At which thickness of a film with (110) faces does the minimum direct gap of CdS (zinc blende) come to 2.80 eV, to within 0.02 eV? Calculations with GLLB-SC in GPAW 26.7.0 are used to find out. The input structures were relaxed with PBE prior to this work. Only the settings 6.3, 8.4, 10.5 and 12.6 Å can be run.

At 6.3 Å, the calculated value is 3.26 eV. Because the first run was made at an end setting and gave a value above the target, the search can continue on one side only. The next run uses 10.5 Å and gives 2.93 eV.

The change was in the right direction but too small. A run further on, at 12.6 Å, yields 2.81 eV. This is within the tolerance, and the search ends.